## Screening crystals of space group I4/mmm by volume per atom

Target: volume per atom of 19.758 Å³, tolerance 0.400 Å³, among 11 crystals of space group I4/mmm. Volume per atom is computed per candidate, using LDA in GPAW 26.7.0. The table lists the known mean atomic mass of each candidate.

| candidate | mean atomic mass (u) |
|---|---|
| Ca2As | 51.7 |
| NbAl3 | 43.5 |
| Ta2V | 137.6 |
| Al2Ni | 37.6 |
| ZrNi2Si2 | 53.0 |
| ZrFe2Si2 | 51.8 |
| TiAl3 | 32.2 |
| CaRu2P2 | 60.8 |
| SrAg2Sn2 | 108.2 |
| Ga | 69.7 |
| Li2PtH4 | 30.4 |

Earlier results on crystals of space group I4/mmm show a trend: where mean atomic mass is higher, volume per atom is mostly larger. Candidates are chosen with this in mind.

First candidate: SrAg2Sn2. Volume per atom: 23.867 Å³.

This is too high, so a crystal with a lower mean atomic mass comes next: CaRu2P2, whose mean atomic mass is 60.8 u. It gives 15.347 Å³.

The result is below target, so Ga, with a higher mean atomic mass of 69.7 u, is next. It gives 17.174 Å³.

Search closed without a match. From the results so far and the selection rule, the wanted crystal should have a mean atomic mass between 69.7 u and 108.2 u, but none of the untried candidates falls in that range. Closest result: 17.174 Å³ for Ga.